Calculations with PBE in Quantum ESPRESSO are used to answer one question: at which shear strain between [100] and [001] does Sc5InN6 (Cmmm) reach a band gap of 0.26 eV, within 0.01 eV? The choice is restricted. Runs are possible at 0, +1.5, +3 and +4.5 %, and not at values in between.

We start at 0 %. The result is 0.42 eV. The first setting tried was the outermost one available. The value it produced was too high. Only one direction is left open. The next run uses +1.5 % and returns 0.37 eV. A straight line through the last two runs reaches the target at about +4.8 %. The nearest available setting is +4.5 %, which gives 0.26 eV. That value is near enough to the target, so we stop after three runs.